**Finding the thickness of a film with (010) faces that gives Bi2O3 (P2_1/c) a chosen minimum direct gap**

Calculations with PBEsol in Quantum ESPRESSO 7.5 are used to find the thickness of a film with (010) faces at which the minimum direct gap of Bi2O3 (P2_1/c) comes to 3.09 eV, within 0.04 eV. For this question the available settings are 4, 8.1, 12.1 and 16.2 Å. No other values can be computed.

Starting at 16.2 Å, the calculation gives 2.29 eV. A result below the target from the first run, made at an extreme setting, leaves only one side of the range to explore. The search therefore moves to 8.1 Å, where the value is 2.60 eV. That step was in the right direction but too small, and the next run is at 4 Å. It yields 3.10 eV. This is close enough to the target to fall within the tolerance, and the search finishes with three runs.